For SiO2 (P3_121), a maximum zone-centre phonon frequency without LO shift of 1146.26 cm⁻¹ is wanted, within 0.80 cm⁻¹. The biaxial strain in the (0001) plane that gives it is found from PBEsol calculations in VASP. The runs are limited to -2.4, -1.2, 0, +1.2 and +2.4 %.

First, -2.4 % is tried. It gives 1134.73 cm⁻¹.

Too low a value was returned by the first run. That run had been made at an extreme setting. For this reason the remaining candidates all lie on one side, and -1.2 % is taken next. The result is 1137.10 cm⁻¹.

A straight line through the last two results points to about +3.4 %. The closest available setting, +2.4 %, gives 1147.93 cm⁻¹.

The results at -1.2 % and +2.4 % lie on either side of the target. A run at +1.2 %, between the two, gives 1143.99 cm⁻¹.

The target of 1146.26 cm⁻¹ is bracketed by +1.2 % and +2.4 %. These settings are neighbours, so nothing lies between them. Neither result is within the tolerance. +2.4 % gives the closest value, 1147.93 cm⁻¹. The estimate from a straight line between the two is about +1.9 %.